At what share of Cd replaced by Mg does the electronic permittivity of ZnCd2S3 (I-4m2) come to 5.79, within a tolerance of 0.06? This is settled by calculations at the PBEsol level in VASP. Calculations are, however, available only at 25, 50, 75 and 100 %, so the answer must be drawn from these settings alone.

We begin at 50 %, which gives 5.38. To learn how the value responds, a second calculation is carried out at 100 %, the first having come out too low. It yields 4.70.

On a linear estimate, the target should be met at approximately 20 %. The closest setting on offer is 25 %, and there the result is 5.81. With the target met to within the tolerance, nothing further is required.